## Screening crystals with the rock-salt structure by band gap

The aim is to find, among 11 crystals with the rock-salt structure, one whose band gap comes to 3.32 eV, within 0.20 eV. I ran WC in Quantum ESPRESSO for one candidate at a time.

Each candidate's volume per atom is known from earlier calculations and is given in the following table.

```
candidate,volume per atom (Å³)
RbBr,40.476
TiC,9.943
GaAs,18.782
SnP,21.091
KBr,35.559
LiBr,19.893
NbC,11.074
NaBr,26.346
CsBr,46.959
MgSe,20.330
AgBr,22.884
```

Earlier results show that, among crystals with the rock-salt structure, a larger volume per atom mostly goes with a larger band gap. This guided which candidate I tried next.

For the first candidate, KBr, I obtained 4.37 eV. The result was above the target, so the next run was NaBr, with its smaller volume per atom of 26.346 Å³. It gave 4.05 eV. To bring the value down, I turned to a crystal with a smaller volume per atom. That was AgBr, at 22.884 Å³, which gave 0.47 eV. The search ended with no crystal found. From the rule I followed and the values collected so far, I expected the volume per atom of the wanted crystal to fall between 22.884 Å³ and 26.346 Å³. No candidate left untried has a volume per atom in that interval. Of the crystals I did compute, NaBr came closest, with 4.05 eV.